The task is to find the biaxial strain in the (100) plane that brings the in-plane stress of Li2TaNbO6 (C2) to -1.399 GPa within 0.100 GPa. To this end, calculations were performed with PBEsol in VASP 6.6.1. It should be noted that results can be obtained only at -1, -0.5, +0.5 and +1 %.

The initial run was made at +1 % and produced 1.322 GPa. It is established that more stretching needs more tensile stress. Given that the value so far is too high, the next setting to examine is +0.5 %, and its result is 0.674 GPa. On a straight-line estimate through the last two results, the target lies at about -1.10 %. The next run was therefore made at -1 %, the nearest possible setting, and gave -1.413 GPa. The result is within the tolerance, so no further runs are required.